Calculations with MACE-MPA-0, carried out in MACE 0.3.16, are used to find the share of In replaced by Ga at which In8SbAsP6 (Cm) has a volume per atom of 22.367 Å³, to within 0.300 Å³. At settings other than 0, 25, 62.5, 75 and 100 %, no runs could be done.

Starting at 75 %, one obtains 23.678 Å³. The value lies above the target. To establish the direction of change, a further run is made at 62.5 %, which yields 24.398 Å³. By a linear estimate based on the last two runs, the target lies at about 98 %. The next run is therefore at 100 %, with the result 22.180 Å³. The result 22.180 Å³ at 100 % lies within the tolerance. The search ends after three runs.